Calculations with PET-OMat-S+D3(BJ) in UPET were run on 12 crystals that contain sulfur, one at a time, to find one whose maximum zone-centre phonon frequency without LO shift reached 456.77 cm⁻¹ within 10.00 cm⁻¹.

The table below records the mean nearest-neighbour distance of the candidates, taken from earlier calculations.

```
candidate,mean nearest-neighbour distance (Å)
Al4TeSeS2 (P3m1),2.44
Hg6Te2Se3S (P3m1),2.68
Zr3SeS5 (R3),2.57
WMoTe2S2 (P3m1),2.52
Zr4Se3S5 (P3m1),2.60
SiS2 (I-42d),2.14
Mo3TeSeS4 (Cm),2.44
ZrHf3S8 (P-3m1),2.54
Li6HS2Br (C2),2.11
GaIn5Se5S (Cm),2.58
Pt2SnS6 (P-3m1),2.45
ZrPtS4 (P3m1),2.47
```

The next candidate was chosen using earlier results for crystals that contain sulfur, in which a larger mean nearest-neighbour distance mostly came with a lower maximum zone-centre phonon frequency without LO shift.

A first calculation on Zr3SeS5 gave a maximum zone-centre phonon frequency without LO shift of 327.54 cm⁻¹.

To bring the value up toward the target, a smaller mean nearest-neighbour distance was tried: ZrPtS4, at 2.47 Å, which gave 348.86 cm⁻¹.

Below target, so the search went to Al4TeSeS2, whose mean nearest-neighbour distance of 2.44 Å is smaller. Result: 463.76 cm⁻¹.

The value fell within the tolerance, so the search ended with this crystal.